At which pressure does LiAgSb2F12 (R-3m) reach a density of 3.63 g/cm³, within 0.03 g/cm³? We settle this with PBE calculations done in SIESTA. The setup allows runs at 0, 2.5, 5, 7.5 and 10 GPa only, and nothing in between.

At 0 GPa, the starting point, the result is 3.43 g/cm³. Our current value was too low. Physics helps here: pressure raises the density. That fixes the side of the next setting, 5 GPa, and the run there gave 3.78 g/cm³. From a linear estimate through the last two points, the target lies near 2.9 GPa. We ran the closest available setting, 2.5 GPa, and obtained 3.62 g/cm³. This lies close enough to the target value of 3.63 g/cm³, so no further runs are needed.